For Sc3AlN4 (R-3m), the strain along [11-20] under uniaxial stress is varied until the transverse strain reaches 0.242 % within 0.040 %, with each run calculated by PBEsol in VASP. The choice is limited to -2, -1, +1 and +2 %, because runs were possible only at these settings.

We start at +2 %, which gives −0.397 %. Up to this point the value was too low. It is known that a crystal that is stretched in one direction usually shrinks across it, so the search moved to +1 % and obtained −0.204 %. A linear estimate based on the last two runs points to about −1.3 %. We therefore run at −1 %, the closest available setting, and obtain 0.214 %. The difference from the target is within the tolerance, and the search was complete after three runs.